The question for FeTeSe (Pmn2_1) is this: at which strain along [010] under uniaxial stress does its transverse strain come to -0.198 %, within 0.040 %? Calculations with PBEsol in VASP will tell us. Here the choice is limited: a run can be performed at -1.5, -0.75, +0.75 and +1.5 %, and at no other setting.

We begin at -0.75 %, where the calculation yields 0.185 %.

We know that a crystal that is stretched in one direction usually shrinks across it. With the current value too high, this points us toward +0.75 %, and the run there gives -0.178 %.

The result therefore lies close enough to the target of -0.198 %, and we stop after two runs.